To find the share of Al replaced by In at which AlN (wurtzite) attains a volume per atom of 14.75 Å³, within 0.30 Å³, we performed a series of RPBE calculations with Quantum ESPRESSO. Since runs are possible only at 0, 25, 50, 75 and 100 %, the answer is restricted to these values.

The search started from 100 %, which gives a value of 16.34 Å³. With the first run at the edge of the range giving too high a value, the search could continue in one direction only, and the run at 50 % then gave 13.44 Å³. Drawing a straight line through the last two points suggests that the target is reached at roughly 73 %. At the nearest available setting, 75 %, the calculation yields 14.89 Å³. This is close enough to the target of 14.75 Å³ to fall within the tolerance, which ended the search.